**Target in-plane stress for PtSeS (P3m1) and the biaxial strain in the (0001) plane that gets there**

We want the biaxial strain in the (0001) plane that brings the in-plane stress of PtSeS (P3m1) to 5.2 GPa, give or take 0.6 GPa. Calculations with r2SCAN+rVV10, run in VASP 6.6.1, are used to find it. Worth bearing in mind that runs are limited to -3, -1.5, +1.5 and +3 %.

At -1.5 % the calculation returns -2.8 GPa.

Because more stretching needs more tensile stress, and the current value is too low, +3 % is the setting to try next. It gives 5.5 GPa. That is near enough to 5.2 GPa. Search finished after two runs.